**Tuning the in-plane stress of WMoN2 (P3m1) by biaxial strain in the (10-10) plane**

Which biaxial strain in the (10-10) plane gives WMoN2 (P3m1) an in-plane stress of 4.30 GPa, within 0.80 GPa? Runs with PBE in VASP 6.6.1 settle it. The available settings are -2, -1, +1 and +2 %, and no others can be run.

The first run, at -2 %, gives -7.23 GPa. The value so far is too low. Since more stretching needs more tensile stress, the next setting is +1 %. It gives 4.66 GPa. The result lies within the tolerance, so no further run is needed.